One candidate at a time, the elastic constant C11 is calculated with SevenNet-0 in SevenNet 0.13.0 until one of 12 crystals that contain boron gives 173 GPa within 10 GPa.

Known volume per atom per candidate, taken from previous calculations:

```
candidate  structure  volume per atom (Å³)
FeB2          P6/mmm                  7.18
TaB2        P6_3/mmc                  9.87
MgTiB2O6         R-3                  9.39
AlB2AsP2       I-4m2                 15.07
AlInB2N4        P3m1                  9.37
MoB3            R-3m                  9.25
Mg2Ni3B         R-3m                 11.84
Pb3BPO3     P6_3/mmc                 18.60
AlB4Sb4N         R3m                 16.95
Nb4BCO2        P-3m1                 11.83
B6Sb5As         P3m1                 17.63
AlBPN           P3m1                 11.61
```

For crystals that contain boron, volume per atom and elastic constant C11 have mostly moved in opposite directions in earlier results: a larger volume per atom, a lower elastic constant C11. Candidates are picked accordingly. First candidate: AlBPN, with an elastic constant C11 of 185 GPa. A larger volume per atom should lower the result. Candidate Mg2Ni3B (11.84 Å³) gives 235 GPa. The result for Mg2Ni3B moved away from the target, against the rule of thumb. The volume per atom is not all that counts. Since the value is above the target, AlB2AsP2 follows, with its larger volume per atom of 15.07 Å³. It gives 171 GPa. The target was 173 GPa, and this crystal meets it. Search stopped after three runs.